Which biaxial strain in the (001) plane puts the Fermi velocity of ZrN (rock salt) at 9.96 ×10⁵ m/s, within 0.03 ×10⁵ m/s? Calculations with LDA+SOC in Elk 10.4.9 settle it. All structures had been relaxed with PBEsol before these runs. Runs are only available at 0, +1.2, +2.4 and +3.6 %.

A first run at 0 % gives 10.38 ×10⁵ m/s. The value from the first run, at the edge of the available settings, is too high. That leaves one direction only, and +2.4 % gives 9.96 ×10⁵ m/s. +2.4 % does it, with 9.96 ×10⁵ m/s against the target of 9.96 ×10⁵ m/s. Total: two runs.